## Finding a crystal with the right mean nearest-neighbour distance among crystals of four elements

Among 10 crystals of four elements, we are looking for one with a mean nearest-neighbour distance of 2.073 Å, within 0.020 Å. We compute the mean nearest-neighbour distance for one crystal after another, using PBE in GPAW.

To guide the choice we have the mean atomic mass for all candidates, as listed here.

| candidate | mean atomic mass (u) |
|---|---|
| Al6Sb3As2P (Pmm2) | 59.0 |
| CaLiAlF6 (P312) | 20.9 |
| Sr2NiIrO6 (I4/m) | 52.2 |
| SrZrTi2O6 (P4/mmm) | 37.1 |
| BaZrAl4Ge4 (P2/m) | 62.7 |
| Y4P2Se2S (P-42m) | 67.5 |
| NaHf2CuSe5 (Cmcm) | 93.2 |
| Al5InAs3P3 (P1) | 47.3 |
| TaPb2BiO6 (Fm-3m) | 90.0 |
| AlGa2InSb4 (Cm) | 96.0 |

Earlier results give a useful rule for crystals of four elements: where the mean atomic mass is higher, the mean nearest-neighbour distance is mostly larger as well. We let this guide the choice.

Starting with BaZrAl4Ge4, the mean nearest-neighbour distance is 2.638 Å.

The result exceeds the target. The next choice, SrZrTi2O6, has a lower mean atomic mass of 37.1 u and gives 2.084 Å.

That settles it: this is the crystal we were looking for, found after two runs.